For Si7GeSn2 (R3m), I searched for the biaxial strain in the (0001) plane that sets its volume per atom to 22.32 Å³, within 0.10 Å³, using r2SCAN in VASP. Only the following settings could be computed: -3, -1.5, 0, +1.5 and +3 %.

At 0 %, the result is 23.03 Å³.

So far the value was too high. It is well established that stretching a crystal usually gives it more volume, so the next setting to try was -1.5 %, and it gave 22.50 Å³.

That step went the right way but not far enough, so I went further, to -3 %. It gives 21.99 Å³.

Neither -3 % nor -1.5 % comes close enough, even though these neighbouring settings bracket the target of 22.32 Å³. Of the two, -1.5 % gets nearer, with 22.50 Å³. Drawing a straight line between their results, I estimate the target would be reached at about -2.0 %.